**Searching among crystals with the wurtzite structure for a chosen minimum direct gap**

The task is to find which of 14 crystals with the wurtzite structure has a minimum direct gap of 3.893 eV, give or take 0.200 eV. Each candidate is calculated in turn with PBE0, using VASP. Before these calculations, each structure was relaxed with another method, PBEsol.

The mean atomic mass of every candidate is already known and is listed in the table below.

| candidate | mean atomic mass (u) |
|---|---|
| InAs | 94.87 |
| LiI | 66.92 |
| SnC | 65.36 |
| GeC | 42.32 |
| SiC | 20.05 |
| CuI | 95.22 |
| SiGe | 50.36 |
| InSb | 118.29 |
| CdS | 72.23 |
| GaN | 41.87 |
| AgI | 117.39 |
| AlSb | 74.37 |
| HgTe | 164.09 |
| AlP | 28.98 |

The choice of candidates is guided by what earlier results show for crystals with the wurtzite structure: a higher mean atomic mass usually comes with a smaller minimum direct gap. Starting with InSb, we find a minimum direct gap of 1.025 eV. Since the value falls short, the search moves to SiGe, whose mean atomic mass of 50.36 u is lower. It gives 1.780 eV. This is too low, so the next candidate should have a lower mean atomic mass: SiC, with 20.05 u. It gives 5.810 eV. A linear estimate from the two latest results suggests a mean atomic mass of roughly 34.47 u. Among those not yet tried, AlP is nearest, with 28.98 u. Its result is 3.946 eV. This is close enough to the target of 3.893 eV, so this crystal is the one the search was looking for, found after four runs.